# Adjusting strain along [0001] under uniaxial stress in Y3Sc3InN7 (R3m) until the density matches the target

I am searching for the strain along [0001] under uniaxial stress that brings the density of Y3Sc3InN7 (R3m) to 5.455 g/cm³, within 0.008 g/cm³. Each run is a PBE calculation in VASP 6.6.1. The settings open to me are -1.5, 0, +1.5 and +3 %, and nothing else.

Starting at 0 %, I get 5.562 g/cm³. The current value is too high, and stretching a crystal usually lowers its density. That points me to +3 %, which came out at 5.457 g/cm³. This is within tolerance, so the search ends after two runs.